There are 11 crystals that contain gallium to choose from. The aim is a minimum direct gap of 1.524 eV, within 0.080 eV. Candidates are calculated one after the other with TPSS in VASP. Each structure had first been relaxed with a different method, PBE. We already know the mean atomic mass of all candidates. It is listed below.

| candidate | structure | mean atomic mass (u) |
|---|---|---|
| ScGa3O6 | P-3m1 | 35 |
| AlGa5As6 | Cm | 69 |
| ScGaIn2O6 | R3 | 44 |
| AlGa2P3O12 | C2 | 25 |
| AlGa2InP4 | Cm | 51 |
| Ga4GeO8 | C2/m | 37 |
| LaGa2BO6 | R32 | 39 |
| GaInO3 | R32 | 47 |
| AlGa2InO6 | Cm | 38 |
| Al2Ga2InSb5 | Imm2 | 92 |
| GaInO3 | R-3 | 47 |

Among crystals that contain gallium, a higher mean atomic mass mostly goes with a smaller minimum direct gap. We use this to guide the search.

A first calculation, for GaInO3 (R-3), gives a minimum direct gap of 1.784 eV. Too high. We move to a higher mean atomic mass and select AlGa2InP4, with 51 u. There the value is 1.597 eV. This crystal meets the requirement, and the search ends.